### Selecting from crystals that contain sulfur by mean nearest-neighbour distance

Question: which of 13 crystals that contain sulfur has a mean nearest-neighbour distance of 2.62 Å, within 0.02 Å? The mean nearest-neighbour distance is calculated for one candidate at a time with PBE in GPAW. The mean atomic mass is already known for each candidate:

<table>
<tr><th>candidate</th><th>structure</th><th>mean atomic mass (u)</th></tr>
<tr><td>AuSbS2</td><td>R-3m</td><td>95.7</td></tr>
<tr><td>Ge2TeS3</td><td>Ima2</td><td>61.5</td></tr>
<tr><td>Cd6TeSe2S3</td><td>P31m</td><td>88.0</td></tr>
<tr><td>ZrHfS3O</td><td>Amm2</td><td>63.6</td></tr>
<tr><td>MgZn3Se2S2</td><td>Pm</td><td>55.3</td></tr>
<tr><td>Zn2SO</td><td>P-4m2</td><td>44.7</td></tr>
<tr><td>Hg6TeS5</td><td>P3m1</td><td>124.3</td></tr>
<tr><td>Pb4SeS3</td><td>Cmmm</td><td>125.5</td></tr>
<tr><td>CuPb2S3</td><td>P-6</td><td>95.7</td></tr>
<tr><td>ReMoSbS2</td><td>Pm</td><td>93.6</td></tr>
<tr><td>Zr3Te2S</td><td>R32</td><td>93.5</td></tr>
<tr><td>CuInS2</td><td>I-42d</td><td>60.6</td></tr>
<tr><td>Cd3TeSeS</td><td>P3m1</td><td>96.0</td></tr>
</table>

Among crystals that contain sulfur, those with a higher mean atomic mass have mostly had a larger mean nearest-neighbour distance in earlier results. The choice follows this trend.

First run on AuSbS2: 2.75 Å. Since the value is above the target, Cd6TeSe2S3 follows, with its lower mean atomic mass of 88.0 u. It gives 2.61 Å. This crystal meets the target within tolerance, found after two runs. End of search.